## Finding the share of Cd replaced by Mg that gives CdO (wurtzite) a set mean nearest-neighbour distance

At which share of Cd replaced by Mg does the mean nearest-neighbour distance of CdO (wurtzite) reach 2.040 Å, within 0.009 Å? AM05 calculations in SIESTA answer this. Calculations are limited to the settings 0, 25, 50 and 75 %.

A first calculation at 75 % yields 2.014 Å. The first run used an end setting of the range and its result was too low, so only settings on one side remain. The next is 50 %, which gives 2.045 Å. The result is close enough to 2.040 Å, and the search ends here. Interpolation between runs puts the exact value of 2.040 Å at about 54.0 %.